# Screening crystals of three elements by mean nearest-neighbour distance

Which of 14 crystals of three elements has a mean nearest-neighbour distance of 2.3466 Å, within 0.0300 Å? We calculate the mean nearest-neighbour distance with PET-MAD-S 1.6+D3(BJ) in UPET 0.3.1, one candidate at a time.

For every candidate, the mean atomic mass is already known. It is given in the following table.

| candidate | structure | mean atomic mass (u) |
|---|---|---|
| Al7GaP8 | R3m | 32 |
| HgCdSe2 | Cm | 118 |
| AlGa4As5 | I-4 | 68 |
| SnSiO4 | I4_1md | 35 |
| Ge2CO2 | I-4m2 | 38 |
| Ga3As2P | P6_3mc | 65 |
| Mo4Se7S | Pm | 81 |
| AlGa5P6 | Cm | 47 |
| CdHgS2 | Pmn2_1 | 94 |
| Ga4Te3Se | P3m1 | 93 |
| AlB7N8 | Cm | 13 |
| HfPtS4 | P2/m | 84 |
| Ag5Cl4F | I4/mmm | 70 |
| BiSbTe3 | P2_1/m | 143 |

The choice of candidate is guided by earlier results for crystals of three elements, in which a higher mean atomic mass mostly came with a larger mean nearest-neighbour distance. The search starts with Ga4Te3Se, which gives 2.5221 Å. Since the result is above the target, we look for a lower mean atomic mass. Mo4Se7S, at 81 u, gives 2.4943 Å. Drawing a straight line through the previous two points, the target should be near a mean atomic mass of 17 u. The nearest remaining candidate is AlB7N8, at 13 u, which gives 1.4579 Å. The linear estimate from the last two results is a mean atomic mass of about 71 u. The closest remaining candidate is Ag5Cl4F, with 70 u, and it yields 2.5047 Å. From a linear estimate, a mean atomic mass of about 61 u should hit the target. Of the remaining crystals, Ga3As2P is closest at 65 u, and its result is 2.3954 Å. That is too high. Moving to a lower mean atomic mass, we take AlGa5P6, whose mean atomic mass is 47 u. Its result is 2.3486 Å. With a result this close to 2.3466 Å, this crystal is the answer, found after six runs.